# Finding the pressure for a target density in Co3NiSi4 (R3)

The task is to find the pressure that gives Co3NiSi4 (R3) a density of 6.806 g/cm³. The result may differ from the target by 0.020 g/cm³. Each run uses SevenNet-l3i5 in SevenNet 0.13.0. We can run calculations at the following settings only: 0, 4, 8 and 12 GPa.

The first setting tried is 0 GPa. The calculation gives 6.575 g/cm³. At this point the value is too low. The relevant fact is that pressure raises the density. This points to 8 GPa as the next setting. The run gives 6.810 g/cm³.

That meets the target of 6.806 g/cm³. No further runs are needed. By interpolation, the setting for exactly 6.806 g/cm³ is about 7.86 GPa.